Which of 13 crystals of space group R-3m has an elastic constant C13 of 124.6 GPa, within 5.0 GPa? The elastic constant C13 is calculated for one candidate at a time with PBEsol in the unnamed code.

Earlier calculations give the mean nearest-neighbour distance of each candidate. They are listed below.

```
candidate   mean nearest-neighbour distance (Å)
YHfC2                                      2.36
Ir3Sn2S2                                   2.45
Nb2V3Mo                                    2.67
LiAsSe2                                    2.70
MgSn2Sb2                                   2.96
CoNi2IrSi8                                 2.32
YSc4N5                                     2.26
Y4Se3                                      2.82
TaNbC2                                     2.22
Y4InAgHg2                                  3.13
Ti3Co4Cu                                   2.43
LaHfN2                                     2.34
Ta3Al4C6                                   2.06
```

Among crystals of space group R-3m, those with a larger mean nearest-neighbour distance mostly have a lower elastic constant C13. The search uses this as a guide.

Starting with YSc4N5 gives 97.2 GPa. Too low. Ta3Al4C6 is chosen next for its smaller mean nearest-neighbour distance of 2.06 Å. The result is 122.7 GPa. The crystal meets the target. No further candidates are needed.